### Finding the biaxial strain in the (110) plane that gives LiMg14SbO16 (P4/mmm) a target volume per atom

Calculations with PET-OMAD-S, done in UPET, are used to find the biaxial strain in the (110) plane at which the volume per atom of LiMg14SbO16 (P4/mmm) comes to 9.942 Å³, within a tolerance of 0.020 Å³. For reference, the available settings are -1.5, -0.75, 0, +0.75 and +1.5 %, and no others.

Starting at -0.75 %, the calculation gives 9.730 Å³. A value that is too low calls for a change of setting, and stretching a crystal usually gives it more volume. The next choice is 0 %, with a result of 9.841 Å³. A linear estimate based on the two most recent runs points to about +0.68 %. Running at the nearest setting, +0.75 %, gives 9.953 Å³. The result meets the target within the tolerance, which ends the search after three runs.